At which strain along [0001] under uniaxial stress does AlGaInP3 (P3m1) have a mean nearest-neighbour distance of 2.4407 Å, within 0.0008 Å? This is determined with GFN1-xTB calculations in tblite. The available settings are limited to 0, +0.8, +1.6 and +2.4 %. No other values can be run.

A first calculation at +1.6 % yields 2.4467 Å. The current value is too high, and stretching a crystal usually moves its atoms apart. The search therefore moves to +0.8 %. The result there is 2.4411 Å. This is close enough to 2.4407 Å. The search is complete.